Strain along [010] under uniaxial stress needed to reach a target band gap in MgCu2SiSe2S2 (Fmm2)

Using LDA in CP2K, we determine at which strain along [010] under uniaxial stress the band gap of MgCu2SiSe2S2 (Fmm2) comes to 1.138 eV, within 0.006 eV. The runs were limited to 0, +1, +2 and +3 %, and any answer has to be chosen from among these settings.

A first calculation at 0 % yields 1.149 eV.

The search began at one boundary of the settings, where the value proved too high. Moving to the only side left, it tries +1 % and finds 1.135 eV.

The value is within the tolerance, which completes the search after two runs.